## Reaching a set mean nearest-neighbour distance in PdPtSiGe (Pm) by varying the strain along [001] under uniaxial stress

Goal: find the strain along [001] under uniaxial stress at which PdPtSiGe (Pm) has a mean nearest-neighbour distance of 2.4528 Å (±0.0007 Å). All runs used PBE in VASP 6.6.1. Runs are only available at -3.6, -2.4, -1.2 and 0 %.

Starting at −2.4 %: 2.4571 Å.

So far the result is too high. Because stretching a crystal usually moves its atoms apart, the setting moves to −3.6 %, which gives 2.4525 Å.

That is close enough, so the search stops after two runs.